Here is how I searched 9 crystals of space group R3m for a minimum direct gap of 1.5 eV, to within 0.1 eV. Each candidate was calculated separately with HSE06@PBE in GPAW. All structures had been relaxed with PBE+D3(BJ) first, and I used them as they were.

The table below gives the mean atomic mass of each candidate, known before the search.

```json
[
  {"candidate": "RbLiBr2O8", "mean atomic mass (u)": 31.68},
  {"candidate": "InBiSe3", "mean atomic mass (u)": 112.14},
  {"candidate": "AlGaO3", "mean atomic mass (u)": 28.94},
  {"candidate": "LiYPCl", "mean atomic mass (u)": 40.57},
  {"candidate": "In2PI", "mean atomic mass (u)": 96.88},
  {"candidate": "ZnPbTeSe", "mean atomic mass (u)": 119.79},
  {"candidate": "Zn2PI", "mean atomic mass (u)": 72.16},
  {"candidate": "SnPbP2", "mean atomic mass (u)": 96.96},
  {"candidate": "Mg2PI", "mean atomic mass (u)": 51.62}
]
```

Earlier results for crystals of space group R3m show that those with a higher mean atomic mass mostly have a smaller minimum direct gap, so I used that to guide my choice.

I began with LiYPCl and found a minimum direct gap of 3.2 eV.

Too high. Next I took In2PI, whose mean atomic mass is higher (96.88 u), and got 1.5 eV.

So this is the crystal I was looking for, and I stopped after two runs.